**Biaxial strain in the (001) plane as a control parameter for the strain normal to the plane of Sr3ZrHf2O9 (P4/mmm)**

The target is a strain normal to the plane of 0.726 % for Sr3ZrHf2O9 (P4/mmm), within 0.100 %. The corresponding biaxial strain in the (001) plane is located by a sequence of SevenNet-l3i5 calculations in SevenNet 0.13.0. The set of settings at which runs are possible is limited to -3, -1.5, +1.5 and +3 %.

At -3 %, the first calculation yields 1.459 %. The current value is too high. It is known that a crystal that is stretched in a plane usually gets thinner across it. The search therefore moves to +1.5 %, which yields -0.648 %.

A straight line through the last two runs reaches the target at about -1.4 %. The nearest available setting, -1.5 %, gives 0.707 %. This value meets the target of 0.726 % within the tolerance, and no further run is needed.